Candidates from 15 crystals of space group Cm that contain carbon are calculated one by one with GFN1-xTB in tblite 0.8.0 until one has a volume per atom of 20.827 Å³ within 0.500 Å³.

For all candidates, the mean atomic mass is known beforehand and listed below.

```
candidate   mean atomic mass (u)
GeC7                          20
Si5PbC6                       35
Si3Ge4Sn2C                    62
Si2Ge3SnC6                    39
TaSi4C5                       35
Si3SnC4                       31
HfTiSi8C10                    29
Si3Ge2PbC2                    58
Si4GeC5                       25
Si4SnC5                       29
SiSnC8                        24
Si4PbC5                       38
Si7Sn2C                       45
SiC3                          16
Ge11C                         68
```

Since earlier results for crystals of space group Cm that contain carbon show that a higher mean atomic mass mostly goes with a larger volume per atom, the choice follows this trend.

The first candidate, Si4SnC5, gives 11.598 Å³.

A higher mean atomic mass should raise the result, so Si3Ge2PbC2 (58 u) is calculated next, giving 18.578 Å³.

The straight line through the last two results reaches the target near a mean atomic mass of 67 u. The nearest candidate left is Ge11C (68 u), with 22.350 Å³.

A linear estimate from the last two results places the target at a mean atomic mass of about 64 u. The closest remaining candidate is Si3Ge4Sn2C, at 62 u, which gives 21.278 Å³.

The search therefore ends here, with this crystal as the one sought.